Among 11 point defects in crystals that contain germanium, one with a maximum gap near the Fermi level of 0.24 eV, within 0.06 eV, is sought. Calculations use LAK in VASP 6.6.1, for one candidate at a time. Earlier calculations provide the distance to the site's neighbours for each candidate, as listed in the table.

```
candidate  crystal structure                      defect  mean distance to neighbours (Å)
Si6Ge5Sn                P3m1                    5.56% Ga                            2.482
Sc2Ge2S5                   –               20% As, sheet                            2.677
Si2GeSn                  R3m  Mg-doped, cell of 28 atoms                            2.572
GeS2                       –               25% In, sheet                            2.465
SiGeSnN4                  Pm  Ga-doped, cell of 28 atoms                            1.911
Si6Ge5C                   Cm                       20% P                            2.313
Si7Ge                  P-43m  As-doped, cell of 32 atoms                            2.444
SiGe                    Imm2  Sn-doped, cell of 32 atoms                            2.569
SiGe3O8                 Cmmm  Bi-doped, cell of 24 atoms                            2.147
GeSn3O8                   P2  Sb-doped, cell of 24 atoms                            2.027
Ge3N4                 P6_3/m                    16.7% Ag                            2.103
```

Earlier results for point defects in crystals that contain germanium show that those with a larger distance to the site's neighbours mostly have a smaller maximum gap near the Fermi level. This guides the choice of candidate.

First comes Si6Ge5C with 20% P. Its result is 0.85 eV.

The value exceeds the target. A larger distance to the site's neighbours is called for. Mg-doped Si2GeSn has 2.572 Å and gives 0.22 eV.

This crystal meets the target of 0.24 eV. No more candidates need testing.